**Locating the biaxial strain in the (001) plane at which YNi2B2C (I4/mmm) attains a required mean nearest-neighbour distance**

This section describes a search for the biaxial strain in the (001) plane at which the calculated mean nearest-neighbour distance of YNi2B2C (I4/mmm) equals 1.8696 Å within 0.0009 Å. All runs used PBE as implemented in VASP. Runs are available at -2, -1, 0, +1 and +2 % and at no other settings.

The initial setting of -2 % results in 1.8527 Å. Because stretching a crystal usually moves its atoms apart, a result that is too low points towards -1 %. The calculation at that setting gives 1.8574 Å. From the last two runs, a linear estimate puts the target at approximately +1.6 %. At +2 %, the closest available setting, the value is 1.8698 Å. This meets the target within the tolerance, and the search is therefore complete.

A full record of the runs, in the order in which they were made, is given below.

| strain (%) | mean nearest-neighbour distance (Å) |
|---|---|
| -2 | 1.8527 |
| -1 | 1.8574 |
| 2 | 1.8698 |